## Workflow record: net spin moment per atom of CoSi (CsCl type) controlled by thickness of a film with (110) faces

This search looked for the thickness of a film with (110) faces that brought the net spin moment per atom of CoSi (CsCl type) to 0.02 μB, with a tolerance of 0.01 μB, using PBEsol in VASP 6.6.1. Calculations could be carried out only at 5.8, 7.8, 9.7 and 11.7 Å.

The search began at 9.7 Å, which gave 0.18 μB. The value was above the target. Since one run gave no direction, a second run followed at 5.8 Å, giving 0.02 μB. This was within the tolerance of the target, and the search ended after two runs.